# Searching sheets that contain chlorine for a chosen ionisation energy

The search ran over 14 sheets that contain chlorine, looking for an ionisation energy of 7.454 eV within 0.050 eV. Candidates were calculated one after another with PBEsol+D3(BJ) in GPAW 26.7.0. All the crystal structures had been relaxed beforehand with PBE+D3(BJ), and those were the structures the calculations used.

Earlier calculations had already given us the band gap of all the candidates. They are listed here.

```
candidate            form  band gap (eV)
MgCdCl4          2 layers            4.0
Bi2BrClO2    single layer            2.4
ZnCdCl4      single layer            4.1
MgZnCl4          3 layers            4.2
CaCdCl4          2 layers            3.9
LiBiBr2Cl2       5 layers            2.5
Cd3HgBr3Cl5  single layer            2.7
LiBiCl4      single layer            2.8
Cd2HgCl6         2 layers            2.7
ZnCd2Cl6         2 layers            3.7
GaTeCl           2 layers            2.3
BiClO            3 layers            2.5
AlCl3            3 layers            5.2
Mg2BrCl3     single layer            5.8
```

Among sheets that contain chlorine, earlier results showed a larger band gap mostly going with a higher ionisation energy, and that guided which candidate we picked. The first candidate was Cd3HgBr3Cl5, and its ionisation energy came out as 7.390 eV. The value was too low. Next came LiBiCl4, a crystal with a larger band gap (2.8 eV), and it gave 7.439 eV. That matched 7.454 eV, which made this the crystal we had been after.